Na3Y3Se5S (Cm): finding the pressure for a given density

Task: determine the pressure for which the density of Na3Y3Se5S (Cm) equals 4.361 g/cm³ to within 0.020 g/cm³, using CHGNet 0.3.0 calculations in the chgnet package. Calculations can only be run at the following settings: 0, 1, 2 and 4 GPa.

A first calculation at 1 GPa yields 4.256 g/cm³. At present the value is too low. It is known that pressure raises the density, so the search moves to 4 GPa. This gives 4.559 g/cm³. A straight line through the last two runs reaches the target at about 2.0 GPa. The nearest available setting is 2 GPa, which gives 4.368 g/cm³. This is within the tolerance of the target, so the search ends here.